At what strain along [110] under uniaxial stress does the minimum direct gap of SnO2 (rutile) reach 1.002 eV, to within 0.006 eV? We answer this with calculations using PBEsol in FLEUR MaX-R8.1. The crystal structures had been relaxed with HSE06 before these calculations were carried out. Calculations are possible at -0.8, 0, +0.8 and +1.6 %, but not at any setting in between.

We start at 0 %, which gives 1.081 eV. The value is too high. A second run, at +0.8 %, is needed to see which direction helps, and it gives 1.040 eV.

A straight line through the last two runs reaches the target at about +1.54 %. The nearest available setting is +1.6 %, which gives 1.001 eV. This result is close enough to the target, so no further runs are needed.